## Finding the pressure that gives HgSO4 (F-43m) the wanted change in volume per atom

Calculations with UPET at the PET-MAD-S 1.6+D3(BJ) level are employed to determine the pressure at which the change in volume per atom of HgSO4 (F-43m) equals −7.6 % within 0.3 %. Calculations are available only at 2, 4, 6 and 8 GPa, so the answer has to be drawn from these settings.

The search begins at 4 GPa, where the result is −5.4 %. The result exceeds the target, but one run alone does not reveal which way to move, so a further calculation at 8 GPa follows and gives −9.4 %. Drawing a straight line through the last two points suggests roughly 6.2 GPa, so the run is made at the nearest setting, 6 GPa, which yields −7.5 %. Since this meets the target of −7.6 % within the tolerance, the search ended here, having required three runs in all.